## Tuning the maximum zone-centre phonon frequency without LO shift of Al3Pt2 (P-3m1) by strain along [0001] under uniaxial stress

Calculations with PBEsol in VASP were used to determine the strain along [0001] under uniaxial stress for which Al3Pt2 (P-3m1) reaches a maximum zone-centre phonon frequency without LO shift of 344 cm⁻¹, within 2 cm⁻¹. The available runs are restricted to -2.4, -1.2, 0, +1.2 and +2.4 %, and intermediate settings were not computed.

We started at -1.2 %, which gives 371 cm⁻¹. As the result is too high and the direction is not yet known, a second run at 0 % followed, giving 357 cm⁻¹.

By a linear estimate from the last two results the target lies near +1.1 %, so the next run was at +1.2 %, the closest available, giving 345 cm⁻¹. With this the target of 344 cm⁻¹ is met within the tolerance, and the search is complete.